The shear strain between [001] and [010] at which the mean nearest-neighbour distance of Fe2CoNi (Pmm2) reaches 2.4545 Å within 0.0010 Å is sought. It is determined by PBEsol calculations with VASP 6.6.1. Calculations can be carried out only at 0, +1.2, +2.4 and +3.6 %.

A first run is made at 0 %, giving 2.4672 Å.

With the end of the range already tried and found too high, the remaining settings all lay on one side. Of these, +2.4 % was chosen next. It gave 2.4547 Å.

With this, 2.4545 Å is matched within the tolerance after two runs, and the search is closed.